This search goes through 12 crystals that contain zinc one at a time, calculating the density with HISS in the unnamed plane-wave code, until one reaches 5.64 g/cm³ within 0.10 g/cm³. Known values of the mean atomic mass for the candidates are as follows.

| candidate | structure | mean atomic mass (u) |
|---|---|---|
| ScZnCuSe3 | Cm | 68.5 |
| Cu2ZnSnS4 | I-4 | 54.9 |
| ZnAg2SnS4 | I-4 | 66.0 |
| Zn3In3As2PTe3 | Cm | 92.0 |
| MgZnS2 | P3m1 | 38.5 |
| Zn2AlAuTe4 | I-42m | 108.1 |
| ZnS | P6_3mc | 48.7 |
| Zn3In3AsP2Te3 | Cm | 88.4 |
| MgZn7Si4 | P-43m | 49.5 |
| ZnGeO3 | R3c | 37.2 |
| Mg3ZnSi2 | Pn-3m | 32.4 |
| ZnInAsTe | R3m | 95.7 |

Going by earlier results for crystals that contain zinc, candidates with a higher mean atomic mass should mostly have a higher density, so the choice is made on that basis.

First up is ZnS: its density comes out at 4.13 g/cm³. Too low. A higher mean atomic mass should help, so Zn3In3AsP2Te3 (88.4 u) comes next, giving 5.39 g/cm³. Linearly, the target should lie at a mean atomic mass of about 96.3 u. The nearest remaining crystal is ZnInAsTe (95.7 u), which gives 5.63 g/cm³. So this is the one, and the search is complete after three runs.